Target: volume per atom of 13.6 Å³ ± 0.5 Å³ among 11 crystals that contain tin. Candidates are calculated one by one with PBE in VASP 6.6.1. Known mean atomic mass of each candidate:

```
candidate     structure  mean atomic mass (u)
Zr2GeSnO8         I-42m                    42
Nb3SnS8           P-4m2                    54
TiSiSn2O8          Immm                    37
SnPS3            P2_1/c                    49
Si3GeSnC             Cm                    48
Li17Ni3Sn6         P31m                    39
SnO2           P4_2/nmc                    50
MnCoNiSn          F-43m                    73
Sr3Ni2Au6Sn3       C2/m                   137
ZnSnSbP            Pmm2                    84
MnCu2SnO4         I-42m                    46
```

For crystals that contain tin, earlier results link mean atomic mass and volume per atom: where the mean atomic mass is higher, the volume per atom is mostly larger as well. This sets the order of the search. Zr2GeSnO8 is calculated first and gives 11.3 Å³. Too low. Nb3SnS8, whose mean atomic mass is 54 u, is higher in mean atomic mass and gives 19.8 Å³. Drawing a straight line through the last two results gives about 45 u for the mean atomic mass. Of those left, MnCu2SnO4 (46 u) is nearest: 13.5 Å³. This crystal is the one that was looked for, and the search ends.